I looked for the strain along [0001] under uniaxial stress at which the mean nearest-neighbour distance of TaNb3N4 (P-6m2) reaches 2.2023 Å, within 0.0010 Å, by calculating it with PET-OMAD-S in UPET. Only -1.5, -0.75, 0, +0.75 and +1.5 % can be used as settings.

I started at -1.5 %, which gives 2.1971 Å. The value so far is too low. Since stretching a crystal usually moves its atoms apart, I moved to 0 %, which gave 2.2063 Å.

A linear estimate from the last two points gives about -0.65 %, so I chose the nearest available setting, -0.75 %. This yields 2.2018 Å. That is close enough to the target of 2.2023 Å, and no further runs were needed.